# Matching a target minimum direct gap within a set of crystals of two elements

Here we search for a minimum direct gap of 1.30 eV, within 0.07 eV, among 10 crystals of two elements. Candidates are calculated one at a time with HLE17 in VASP. Before these calculations, all structures were relaxed with r2SCAN+D3(BJ). Before starting, here is the mean atomic mass of every candidate:

| candidate | structure | mean atomic mass (u) |
|---|---|---|
| GaSe | C2/m | 74.3 |
| ZrS2 | R-3m | 51.8 |
| ZrSe2 | R-3m | 83.1 |
| InSe | P-6m2 | 96.9 |
| HfSe2 | CdI2 type | 112.1 |
| ZrO2 | R-3m | 41.1 |
| GaS | C2/m | 50.9 |
| SnO | P4/nmm | 67.4 |
| GaTe | C2/m | 98.7 |
| InSe | R3m | 96.9 |

For crystals of two elements, a higher mean atomic mass mostly goes with a smaller minimum direct gap, according to earlier results. This helps us decide which candidate to try.

Our first run is for InSe (P-6m2), which gives 0.87 eV. The value is too low, so we choose ZrSe2, which has a lower mean atomic mass of 83.1 u. The calculation gives 1.28 eV. That is close enough to the target of 1.30 eV, so the search ends with this crystal after two runs.